# Adjusting the biaxial strain in the (10-10) plane to set the mean nearest-neighbour distance of MoP (WC type)

We sought the biaxial strain in the (10-10) plane at which MoP (WC type) had a mean nearest-neighbour distance of 2.465 Å, within 0.002 Å, and answered the question with PET-OMat-S in UPET. Only the settings 0, +1.5, +3 and +4.5 % were open to calculation.

A first run was made at 0 %. It gave 2.459 Å. The value obtained so far was too low. Since stretching a crystal usually moves its atoms apart, the next run used +3 %, which gave 2.479 Å. A linear estimate from the last two runs placed the target near +0.9 %. The run was made at the nearest available setting, +1.5 %, and gave 2.469 Å. Neither of the neighbouring settings 0 % and +1.5 % gave a result within the tolerance, although the target of 2.465 Å lay between them. Of the two, +1.5 % was closer, with 2.469 Å. By a straight line between the results, the target corresponded to about +0.9 %.

For reference, every run of this search is collected below in chronological order.

```
strain (%)  mean nearest-neighbour distance (Å)
0                                         2.459
3                                         2.479
1.5                                       2.469
```